Search among 9 crystals that contain nitrogen for a band gap of 1.151 eV, within 0.090 eV. Method: SCAN in VASP, one candidate per run. The calculations use structures relaxed earlier with PBEsol.

Candidates and their known mean atomic mass:

```
candidate,structure,mean atomic mass (u)
Al2Ga5As6N,Cm,61.87
InN,zinc blende,64.41
Sc3AlN4,P2_1/m,27.23
BaSrC4S4N4,C2,32.66
Hf2Mo3N5,I4/mmm,71.49
Zr5SiN8,F-43m,42.59
ScN,rock salt,29.48
Sc2AlInN4,R-3m,35.97
Sc2AlIn2N5,R3m,41.66
```

Among crystals that contain nitrogen, a higher mean atomic mass mostly goes with a smaller band gap, according to earlier results. The search uses this.

First candidate: Al2Ga5As6N. Its band gap is 0.000 eV. The value is too low. Zr5SiN8, with a lower mean atomic mass of 42.59 u, comes next and gives 1.059 eV. The last two results, joined by a straight line, place the target near a mean atomic mass of 40.92 u. Sc2AlIn2N5, with 41.66 u, is closest of those left. Result: 2.220 eV. No remaining candidate has a mean atomic mass between 41.66 u and 42.59 u, the range implied by the results so far and by the search rule. The search therefore ends without a match. Closest value: 1.059 eV, for Zr5SiN8.